We looked for a crystal among 12 crystals of four elements whose band gap is 1.59 eV, with a tolerance of 0.10 eV. Each candidate was calculated in turn with PBEsol in Quantum ESPRESSO. The structures we used were relaxed beforehand with a different method, PBE. Here is the mean atomic mass of each candidate, which is known before the search starts.

| candidate | mean atomic mass (u) |
|---|---|
| ZnHgTeSe (Pmm2) | 118 |
| Ni2PtIrSi4 (Pm) | 77 |
| AlGa2In2N5 (I-4m2) | 47 |
| AlGa2InO6 (Cm) | 38 |
| Ta2W3CN4 (P3m1) | 98 |
| Ba2TaSnO6 (P4/mmm) | 67 |
| ZnCd3Se2S2 (Pm) | 78 |
| ScAl2BN4 (Pm) | 21 |
| NbPb2BiO6 (P4/mmm) | 81 |
| SrCaTi2O6 (P4/mmm) | 32 |
| Al2InBN4 (Pm) | 29 |
| YSc2AlO6 (R3) | 30 |

Our choice was guided by earlier results for crystals of four elements, where those with a higher mean atomic mass mostly have a smaller band gap. For ZnHgTeSe, our first candidate, we get a band gap of 0.00 eV. The result is too low. NbPb2BiO6, with a mean atomic mass of 81 u, is a candidate with a lower mean atomic mass, and it gives 0.00 eV. This is lower than we want, so we went to AlGa2InO6, whose mean atomic mass of 38 u is lower. We get 1.56 eV. This crystal fits the target of 1.59 eV, and the search ends after three runs.